This search aimed to find, among 10 films that contain nickel, one whose work function came within 0.04 eV of 4.93 eV. Each candidate was calculated in turn with r2SCAN using VASP 6.6.1.

Values of the mean nearest-neighbour distance for all candidates came from earlier calculations and are shown below.

| candidate | crystal structure | film | mean nearest-neighbour distance (Å) |
|---|---|---|---|
| NiSi(010) | Pmmn | 8.1 Å | 2.296 |
| Ni2B(101) | I4/mcm | 6.4 Å | 2.018 |
| NiIrSiGe(110) | Pmm2 | 6.8 Å | 2.374 |
| Li2InNi(110) | F-43m | 10.8 Å | 2.580 |
| TaNi3(001) | Pmmn | 13.5 Å | 2.482 |
| YAl3Ni(010) | Pnma | 4.0 Å | 2.500 |
| InNiAg(11-20) | P3m1 | 8.9 Å | 2.639 |
| NiW(110) | P4/mmm | 3.7 Å | 2.445 |
| NiAg2Sn(100) | P4/nmm | 8.4 Å | 2.645 |
| In2Ni3Sb2(001) | C2/m | 9.9 Å | 2.520 |

In selecting candidates, I relied on the trend found earlier for films that contain nickel: those with a larger mean nearest-neighbour distance mostly showed a smaller work function. The calculation for NiW(110), the first candidate, gave 4.39 eV. To bring the value up, the search moved to a smaller mean nearest-neighbour distance: NiSi(010), with 2.296 Å, gave 4.95 eV. The search therefore ended with this crystal, which came within the tolerance of the target.